## How I found the biaxial strain in the (001) plane for a chosen in-plane stress in Ti3Sn (Cu3Au type)

At what biaxial strain in the (001) plane does Ti3Sn (Cu3Au type) reach an in-plane stress of 1.76 GPa, within 0.20 GPa? I worked it out with HSE06 calculations in the unnamed code. For this I'm restricted to runs at -1.6, -0.8, +0.8 and +1.6 %.

At -0.8 % the first calculation gives -0.73 GPa. The current value is too low. I went to +0.8 % because more stretching needs more tensile stress, and that run returned 0.70 GPa. A linear estimate from the last two runs gives roughly +1.99 %, so the next run was at +1.6 %, the closest I can do, with 1.74 GPa. That falls inside the tolerance, and the search took three runs in total.